## Tuning the density of MoSi2 (P6_222) through the biaxial strain in the (0001) plane

The density of MoSi2 (P6_222) is to be brought to 6.150 g/cm³, within 0.010 g/cm³, by choice of the biaxial strain in the (0001) plane. Runs at several settings are calculated with r2SCAN in VASP 6.6.1. The runs are restricted to 0, +1, +2 and +3 %.

The search is started at 0 %, where 6.322 g/cm³ results. Because stretching a crystal usually lowers its density, a value that is too high indicates on which side the next setting should lie. The setting +2 % was taken and yielded 6.145 g/cm³.

This result is accepted, as it falls within the tolerance of the target. The search required two runs. Between the runs, interpolation gives about +1.94 % for exactly 6.150 g/cm³.